We search 10 crystals of two elements for a maximum zone-centre phonon frequency without LO shift of 827 cm⁻¹, within 20 cm⁻¹, calculating one candidate at a time with LDA in VASP.

We already know the mean atomic mass of every candidate, so we list it here:

| candidate | structure | mean atomic mass (u) |
|---|---|---|
| In2O3 | R-3c | 56 |
| ZnSe | zinc blende | 72 |
| HfZn3 | Cu3Au type | 94 |
| ZrO2 | rutile | 41 |
| MgS | P6_3mc | 28 |
| BP | wurtzite | 21 |
| HfAl3 | Cu3Au type | 65 |
| MnAu | CsCl type | 126 |
| SiC | R-3m | 20 |
| HfO2 | P4_2/mnm | 70 |

If we look at earlier results for crystals of two elements, a higher mean atomic mass mostly comes with a lower maximum zone-centre phonon frequency without LO shift. We choose the next candidate with that in mind. We start with HfZn3, and its maximum zone-centre phonon frequency without LO shift comes out at 200 cm⁻¹. Since we're below the target, we try BP, with its lower mean atomic mass of 21 u. It gives 814 cm⁻¹. This crystal fits 827 cm⁻¹, and the search ends here after two runs.